**Searching crystals that contain tin for one with the wanted Fermi velocity**

Here is the search for a Fermi velocity of 7.04 ×10⁵ m/s, within 0.20 ×10⁵ m/s, among 13 crystals that contain tin. The Fermi velocity was calculated for one candidate at a time, with rev-vdW-DF2 in VASP 6.6.1. Here are the candidates with their mean atomic mass, which we already know:

| candidate | structure | mean atomic mass (u) |
|---|---|---|
| NbSiSnC | Pmm2 | 62.9 |
| TaSiSnC | R3m | 84.9 |
| HfSiSnC | P3m1 | 84.3 |
| CdSnTe2 | P4mm | 121.6 |
| HgSnTeS | Amm2 | 119.7 |
| VSiSnC | R3m | 52.4 |
| SnSe | NiAs type | 98.8 |
| SiSn2C | R3m | 69.4 |
| NbSiSnC | R3m | 62.9 |
| CdSnTeS | Amm2 | 97.7 |
| ZnSnS2 | P4mm | 62.1 |
| SiSnN2 | P-6m2 | 43.7 |
| CdSnTeSe | R3m | 109.4 |

Past results for crystals that contain tin show the mean atomic mass and Fermi velocity rising together for the most part, with a higher mean atomic mass generally meaning a higher Fermi velocity. That shaped the order of the search. VSiSnC was calculated first and gave a Fermi velocity of 2.28 ×10⁵ m/s. The value falls short, which calls for a higher mean atomic mass. HgSnTeS, with 119.7 u, gave 7.08 ×10⁵ m/s. With 7.08 ×10⁵ m/s, HgSnTeS is within range of 7.04 ×10⁵ m/s, which ended the search after two runs.